We want to find the biaxial strain in the (001) plane at which Re2MoSe4 (P1) has a mean nearest-neighbour distance of 2.521 Å, give or take 0.001 Å. The runs use PET-OMat-S+D3(BJ) in UPET. You can choose from -1.6, -0.8, 0, +0.8 and +1.6 %. Other settings cannot be run.

At 0 %, the first calculation comes out at 2.526 Å. So far the value is too high, and stretching a crystal usually moves its atoms apart. That points to -0.8 % as the next setting, and it gives 2.521 Å. That is close enough to 2.521 Å, and the search ends after two runs.